Adjusting biaxial strain in the (001) plane to obtain a given density for Si4GeSnC4 (Imm2)

The question taken up next concerns Si4GeSnC4 (Imm2): which biaxial strain in the (001) plane gives it a density of 4.564 g/cm³, to within 0.010 g/cm³? It is settled by calculations with MACE-MPA-0 in MACE. Calculations are available at -2, -1, 0, +1 and +2 % and at no other settings.

At +2 %, the starting point, the result is 4.370 g/cm³. With the current result too low, the next step follows from the fact that stretching a crystal usually lowers its density. That step is 0 %, and its value is 4.467 g/cm³. Fitting a straight line to the last two runs gives an estimate of about −2.0 % for the target. With −2 % as the nearest available setting, the result is 4.569 g/cm³. This lies within the tolerance of the target, and the search ends after three runs.